The aim is to find the biaxial strain in the (001) plane that brings the mean nearest-neighbour distance of Ba2IrO4 (I4/mmm) to 2.2296 Å, to within 0.0004 Å. Each run is a calculation with rev-vdW-DF2 in CP2K. Calculations are available only at -2, -1, 0, +1 and +2 %.

The first run, at 0 %, gives 2.2328 Å.

The value found up to this point is too high. Stretching a crystal usually moves its atoms apart, so the search moves to -1 %, where the result is 2.2309 Å.

A linear estimate from the two latest runs gives about -1.7 %. Running at -2 %, the closest available setting, yields 2.2293 Å.

Since the value is now within the tolerance, no further runs are needed. The search took three runs in all.